Among 13 crystals of 5 elements, we seek a band gap of 1.0 eV, within 0.1 eV. Each trial is one rSCAN calculation in GPAW. All crystal structures had first been relaxed with PBE.

Each candidate's mean atomic mass is available from the start:

| candidate | mean atomic mass (u) |
|---|---|
| Al3GaSb2AsP (Pm) | 62.5 |
| BaNa2MgP2O8 (P-3) | 28.4 |
| KScHfSnO6 (Pm) | 47.7 |
| CuAu2TeS3I (Cm) | 101.0 |
| MgSc3HfIn3O12 (C2) | 43.7 |
| CsYCdTe2Se (Cmcm) | 111.4 |
| Cu2AgTeS3Cl (Cm) | 61.8 |
| Li4Hf2WMoO12 (C2) | 42.8 |
| Cd3Pb3Te3Se2S (Cm) | 127.6 |
| Tl2SnPbICl5 (Pmmm) | 103.9 |
| K2CdPbSbP (Pm) | 91.8 |
| Al3Ga2Sb2As2P (Cm) | 64.5 |
| CuAg2TeS3I (Cm) | 78.7 |

For crystals of 5 elements, earlier results show that those with a higher mean atomic mass mostly have a smaller band gap, so the choice follows mean atomic mass.

1. First, K2CdPbSbP. Its band gap comes out as 0.2 eV.
2. To bring the value up, we choose a lower mean atomic mass. CuAg2TeS3I has 78.7 u and gives 1.0 eV.

Its value matches 1.0 eV within the tolerance, so this is the crystal looked for.